## A search among crystals that contain bismuth for a chosen effective electron mass

Among 9 crystals that contain bismuth, I wanted to find one with an effective electron mass of 0.16 mₑ, allowing 0.02 mₑ. Rather than calculating all of them, I computed the effective electron mass with LDA in VASP 6.6.1 for one candidate after another.

From earlier calculations, the minimum direct gap of each candidate is already known. I list these values in the following table.

```
candidate          minimum direct gap (eV)
Sr2Bi2Se5 (P-3m1)                     0.50
La2AlBiO6 (C2/m)                      2.91
BiSeCl (Pnma)                         1.58
Ca2TaBiO6 (I4/m)                      2.30
BiSeI (Pnma)                          1.37
Cs2InBiF6 (Fm-3m)                     1.42
YGaBiN3 (P3m1)                        0.49
Sn2Bi2O7 (Fd-3m)                      2.96
Sr2TaBiO6 (I4/m)                      2.48
```

For crystals that contain bismuth, previous results indicate that the effective electron mass is mostly larger when the minimum direct gap is larger. This tells me which candidate to take next. For BiSeI, the first candidate, I obtain 0.24 mₑ. Since the value exceeds the target, the next candidate should have a smaller minimum direct gap. I chose Sr2Bi2Se5 (0.50 eV) and obtained 0.17 mₑ. That matches the target of 0.16 mₑ, and the search among the crystals is complete.